### Setting the biaxial strain in the (001) plane for a target mean nearest-neighbour distance in Sr2ZrHfO6 (P4/mcc)

Calculations with SevenNet-l3i5 in SevenNet are used to find the biaxial strain in the (001) plane at which the mean nearest-neighbour distance of Sr2ZrHfO6 (P4/mcc) comes to 2.200 Å, within 0.001 Å. The available runs cover -0.75, 0, +0.75 and +1.5 % and nothing in between.

Starting from +1.5 %, the calculation gives 2.209 Å.

The value so far is too high. Since stretching a crystal usually moves its atoms apart, the next setting to try is +0.75 %, which gives 2.204 Å.

The last two results, joined by a straight line, suggest about +0.15 %. At 0 %, the nearest setting on offer, the value is 2.200 Å.

This result falls inside the tolerance, and the search stops here.

For reference, the runs appear below in the sequence in which they were made.

```json
[
  {"strain (%)": 1.5, "mean nearest-neighbour distance (Å)": 2.209},
  {"strain (%)": 0.75, "mean nearest-neighbour distance (Å)": 2.204},
  {"strain (%)": 0, "mean nearest-neighbour distance (Å)": 2.200}
]
```